Target: a longitudinal speed of sound of 5.31 km/s, within 0.05 km/s, among 8 crystals of space group R-3m that contain fluorine. Calculations run one candidate at a time, with LDA in VASP 6.6.1.

From earlier calculations, volume per atom for each candidate is as follows.

| candidate | volume per atom (Å³) |
|---|---|
| NaTlF4 | 12.8 |
| NaBiF4 | 14.1 |
| NaInF4 | 12.0 |
| NaPF4 | 11.2 |
| LiBiF4 | 12.8 |
| AgBiF4 | 14.5 |
| NaSbF4 | 13.4 |
| NaAsF4 | 11.9 |

In crystals of space group R-3m that contain fluorine, volume per atom is a useful guide, since earlier results mostly pair a larger volume per atom with a lower longitudinal speed of sound.

1. The search begins with NaSbF4, whose longitudinal speed of sound is 4.69 km/s.
2. That is below the target, so the next candidate should have a smaller volume per atom: NaInF4, whose volume per atom is 12.0 Å³. It gives 4.97 km/s.
3. Since the value is too low, NaPF4 is tried next for its smaller volume per atom of 11.2 Å³. It gives 5.52 km/s.
4. The value lies above the target. A larger volume per atom is called for, and NaAsF4, at 11.9 Å³, gives 5.28 km/s.

Found after four runs: this crystal is within the tolerance of the target value.